**Finding the pressure that gives WMoTe4 (P-6m2) the wanted maximum zone-centre phonon frequency without LO shift**

At which pressure does the maximum zone-centre phonon frequency without LO shift of WMoTe4 (P-6m2) reach 296.32 cm⁻¹, within 0.50 cm⁻¹? We answer this with calculations using r2SCAN+rVV10 in VASP 6.6.1. For this question, the runs are limited to 0, 1.5, 3, 4.5 and 6 GPa. Other settings cannot be computed here.

The calculation at 0 GPa comes first and gives 290.70 cm⁻¹. Here is what we know so far: the first run used the end of the range, and its value is too low. The remaining settings all lie on one side of it. Trying 3 GPa next, we get 296.37 cm⁻¹. This falls within the tolerance, so the search is finished. Interpolating between the runs, the value would be exactly 296.32 cm⁻¹ at about 2.97 GPa.